**Selection of crystals that contain germanium by mean nearest-neighbour distance**

For 12 crystals that contain germanium, the mean nearest-neighbour distance is calculated successively with r2SCAN in VASP until one is found with a value of 2.3988 Å, within 0.0300 Å. For all candidates, the mean atomic mass is available beforehand and appears in the table that follows.

\begin{tabular}{lrr}
\hline
candidate & structure & mean atomic mass (u) \\
\hline
Pt4GePb & P-6m2 & 176.69 \\
Si3Ge2 & Imm2 & 45.90 \\
Pd6GeBi & R-3m & 115.02 \\
SiGe5Sn2 & P3m1 & 78.58 \\
ZrHfSi2Ge2 & C2 & 78.52 \\
TiGeO4 & P312 & 30.75 \\
Si5Ge & P-6m2 & 35.51 \\
Hf3GeO8 & P-4m2 & 61.34 \\
GaIr2Ge & Pmc2\_1 & 131.70 \\
NiGe & Pnma & 65.66 \\
Ti4Al3Si4Ge & C2 & 38.12 \\
Si2Ge2SnC & P3m1 & 55.36 \\
\hline
\end{tabular}

Earlier results for crystals that contain germanium show that those with a higher mean atomic mass mostly have a larger mean nearest-neighbour distance, and this tendency guides the choice of candidates. The first candidate is TiGeO4, and its mean nearest-neighbour distance comes out at 1.7519 Å. Because this value is below the target, the next calculation concerns Pd6GeBi, whose mean atomic mass is higher, at 115.02 u. It returns 2.6270 Å. A linear estimate from the last two results puts the target near a mean atomic mass of 93.04 u. Of the candidates still available, SiGe5Sn2, at 78.58 u, is closest, and its calculation yields 2.5038 Å. A linear estimate based on the last two calculations gives a mean atomic mass of approximately 47.52 u. The search continues with Si3Ge2, whose mean atomic mass of 45.90 u is the nearest available, and obtains 2.3836 Å. The result matches the target of 2.3988 Å, so this crystal is the one sought, found after four runs.